Using r2SCAN+D4 in the unnamed code, we search for the thickness of a film with (001) faces at which the minimum direct gap of Sr2NF (Fd-3m) comes to 1.073 eV, allowing a deviation of 0.020 eV. The setting must come from the list 5.3, 7.9, 10.6 and 13.2 Å, as these are the only values at which a run is possible.

The search opens with a run at 5.3 Å. It yields 0.844 eV.

The search begins at one end of the available settings. The result lies below the target, which points the search inward. The run with 7.9 Å follows and gives 1.078 eV.

With this value inside the tolerance, the search stops. It takes two runs in all.